The volume per atom of Y2Si2O7 (C2/m) should come to 13.291 Å³, within 0.005 Å³. The question is which strain along [001] under uniaxial stress achieves this. Runs with PBE in VASP are used to find out. The search is limited to -0.8, 0, +0.8 and +1.6 %. Runs cannot be made at any other setting.

A first calculation at 0 % gives 13.324 Å³.

The value so far is too high. It is known that stretching a crystal usually gives it more volume. The next setting is therefore -0.8 %. It gives 13.288 Å³.

That is close enough to 13.291 Å³. No further runs are needed.